The task is to find, among 9 films that contain silicon, one with an electron affinity of 3.055 eV within 0.100 eV. Candidates are calculated one by one with PBE in SIESTA. Before these calculations, the structures had been relaxed with LDA. Earlier calculations give the band gap of each candidate:

<table>
<tr><th>candidate</th><th>crystal structure</th><th>film</th><th>band gap (eV)</th></tr>
<tr><td>SiC(110)</td><td>zinc blende</td><td>7.7 Å, H-capped</td><td>2.1</td></tr>
<tr><td>Si2Ge5C(11-20)</td><td>P3m1</td><td>7.5 Å</td><td>0.2</td></tr>
<tr><td>SnSiO4(010)</td><td>Cmmm</td><td>12.7 Å</td><td>1.7</td></tr>
<tr><td>Si2GeSnC2(11-20)</td><td>P3m1</td><td>3.5 Å</td><td>0.6</td></tr>
<tr><td>SiGeSnN4(010)</td><td>P2_1/m</td><td>7.8 Å</td><td>0.2</td></tr>
<tr><td>Ti2Ni2SiGe(100)</td><td>Pmn2_1</td><td>3.6 Å</td><td>0.2</td></tr>
<tr><td>SiO2(110)</td><td>I-4</td><td>12.3 Å</td><td>4.0</td></tr>
<tr><td>Si3Ge(11-20)</td><td>P3m1</td><td>5.8 Å, H-capped</td><td>2.2</td></tr>
<tr><td>SiPbO4(100)</td><td>Pmn2_1</td><td>6.0 Å</td><td>0.4</td></tr>
</table>

For films that contain silicon, earlier results link a larger band gap to a smaller electron affinity in most cases. The choice of the next candidate follows this trend. Starting with Si2GeSnC2(11-20), the result is 4.001 eV. The result is too high. A crystal with a larger band gap follows, SnSiO4(010) at 1.7 eV, and gives 5.519 eV. The rule of thumb fails for SnSiO4(010), whose result moved away from the target. The band gap does not settle the matter alone. Since the value lies above the target, Si3Ge(11-20) is chosen next for its larger band gap of 2.2 eV. It yields 2.892 eV. Drawing a straight line through the last two results gives a band gap of about 2.2 eV. SiC(110), with 2.1 eV, lies nearest and yields 3.091 eV. This is the crystal that was looked for, and the search stops here.